At which shear strain between [001] and [110] does the band gap of CdTe (zinc blende) reach 1.119 eV, within 0.006 eV? Calculations with r2SCAN in VASP answer this. Calculations can be done at 0, +1.5, +3 and +4.5 % and at no other setting.

The first run, at 0 %, gives 1.156 eV. A value that is too high at the outermost setting leaves a single direction open. The search therefore continues with +1.5 % and obtains 1.117 eV. With this value the target of 1.119 eV is met, and no further run is needed.